Finding the strain along [100] under uniaxial stress that gives Pt2Ir2Si3Ge (Pm) a chosen volume per atom

For Pt2Ir2Si3Ge (Pm), we search for the strain along [100] under uniaxial stress that gives a volume per atom of 14.85 Å³ within 0.01 Å³. The calculations use PET-OMAD-S in UPET. Only the settings 0, +1, +2 and +3 % are open to calculation.

At 0 %, the first run yields 14.80 Å³.

The current result is too low. It is known that stretching a crystal usually gives it more volume. The search accordingly steps to +2 %, where the value becomes 14.90 Å³.

Drawing a straight line through the last two results, we expect the target at about +1.0 %. The nearest setting, +1 %, yields 14.85 Å³.

This lies within the tolerance of the target, so the search ends.